The aim of this part of the work was to locate the biaxial strain in its plane for which the band gap of PtSnSe4 (single layer) equals 0.940 eV within a tolerance of 0.006 eV. The calculations were carried out with revPBE in ABINIT. The crystal structures used in these calculations had been relaxed beforehand with PBEsol. Since runs are possible only at 0, +0.5, +1 and +2 %, the answer is restricted to these values.

At +2 %, the initial run gives 0.989 eV. With the first run at the edge of the range giving too high a value, the search could continue in one direction only, and the run at +0.5 % then gave 0.904 eV. The straight line defined by the last two results crosses the target at approximately +1.14 %, so the next run was made at +1 %, the nearest available setting. It yields 0.938 eV. This value lies within the tolerance, so the search was complete after three runs.